We want to know at which strain along [11-20] under uniaxial stress the transverse strain of In2Se3 (P-3m1) reaches -0.56 %, within 0.05 %. We answer this with rVV10 calculations in the unnamed code. Runs are available at -1.6, -0.8, +0.8 and +1.6 % and at no other settings.

We begin at -0.8 % and obtain 0.24 %. The value obtained so far is too high. Since a crystal that is stretched in one direction usually shrinks across it, the next run uses +0.8 %, which gives -0.27 %. The linear estimate from the last two runs is about +1.71 %. The nearest setting we can use is +1.6 %, and it gives -0.53 %. This is within the tolerance, so the search is complete.